The task is to find a biaxial strain in the (110) plane for HfO2 (P4_2/nmc). At that biaxial strain in the (110) plane, the minimum optical phonon frequency should be 29.63 cm⁻¹, within 4.00 cm⁻¹. Calculations with WC in SIESTA 5.4.2 answer this. The settings at which a calculation may be performed are restricted to -2, -1, 0, +1 and +2 %.

The first result is 89.14 cm⁻¹. It comes from the run at 0 %. The value is too high. With one run, the direction is open. A second run at +2 % yields 29.28 cm⁻¹. This result is within the tolerance. In total the search used two runs. Exactly 29.63 cm⁻¹ lies at about +1.99 %. This follows from interpolating between the runs.